### Control of the in-plane stress of PbTiO3 (P4mm) by biaxial strain in the (110) plane

The aim was to find the biaxial strain in the (110) plane that brings the in-plane stress of PbTiO3 (P4mm) to -1.714 GPa, within 0.300 GPa. The calculations used PBEsol in GPAW. Only the settings -1.6, -0.8, +0.8 and +1.6 % can be computed.

At -1.6 %, the first calculation gave -3.343 GPa. So far the result is too low. It is known that more stretching needs more tensile stress. The search therefore moves to -0.8 %. There the value is -1.607 GPa. This lies within the tolerance of the target value. No further runs are needed. Between the runs, the value of -1.714 GPa would be reached at roughly -0.849 %.